The question was what biaxial strain in the (001) plane brings the volume per atom of Ba2IrO4 (I4/mmm) to 15.201 Å³, give or take 0.040 Å³. I searched for the answer with PBEsol in VASP. Runs are possible only at -2, -1, 0, +1 and +2 %.

I began with -2 %, which gave 14.598 Å³. The last result was too low, and since stretching a crystal usually gives it more volume, -1 % was the sensible next setting. That run gave 14.807 Å³. The last two runs, joined by a straight line, point to about +0.9 %. I went with +1 %, the closest I could do, which gave 15.225 Å³. This meets the target of 15.201 Å³ within the tolerance, and I ended the search after three runs.